Zr2TiMoN4 (I-4m2): adjusting biaxial strain in the (001) plane to reach a required volume per atom

Problem: determine the biaxial strain in the (001) plane that gives Zr2TiMoN4 (I-4m2) a volume per atom of 11.01 Å³ ± 0.03 Å³. Method: r2SCAN, as run in VASP. Only the settings -2, -1, 0, +1 and +2 % can be computed.

A first calculation at +1 % gives 11.17 Å³. The current value is too high, and stretching a crystal usually gives it more volume. Accordingly, −1 % is chosen next. It gives 10.82 Å³. The last two results, joined by a straight line, meet the target at about +0.1 %. At 0 %, the available setting closest to this, the result is 10.99 Å³. Since this value is within the tolerance, no further run is needed. In total, the search took three runs.